Which of the crystals with the spinel structure that contain sulfur has the wanted band gap?

In this exercise we search among 12 crystals with the spinel structure that contain sulfur for one whose band gap is 1.62 eV within 0.06 eV. Each candidate is calculated in turn with r2SCAN in VASP.

From earlier calculations we have the volume per atom for each candidate. These values are shown below.

\begin{tabular}{lr}
\hline
candidate & volume per atom (Å³) \\
\hline
ZnCr2S4 & 17.84 \\
MgCr2S4 & 18.79 \\
Cr2CuS4 & 16.98 \\
Sc2CdS4 & 22.42 \\
Cr2CdS4 & 19.42 \\
CuIr2S4 & 17.16 \\
Ti2CuS4 & 17.74 \\
Ga2CdS4 & 20.21 \\
Sc2ZnS4 & 20.67 \\
CoNi2S4 & 14.47 \\
Lu2CdS4 & 24.26 \\
MnCr2S4 & 18.53 \\
\hline
\end{tabular}

The search is guided by a trend seen in earlier results for crystals with the spinel structure that contain sulfur. In these, the ones with a larger volume per atom mostly have a larger band gap as well.

For CoNi2S4, our first candidate, the result is 0.00 eV. Since the result is too low, we choose Sc2ZnS4, whose volume per atom of 20.67 Å³ is larger. The calculation gives 0.94 eV. That falls short, so we pick a candidate with a larger volume per atom, namely Sc2CdS4 (22.42 Å³), which yields 1.37 eV. A linear estimate from the last two points places the target at a volume per atom of roughly 23.44 Å³. We therefore take Lu2CdS4 (24.26 Å³), the nearest of those left, and obtain 1.57 eV. This is the crystal we were looking for, and it took four runs to find it.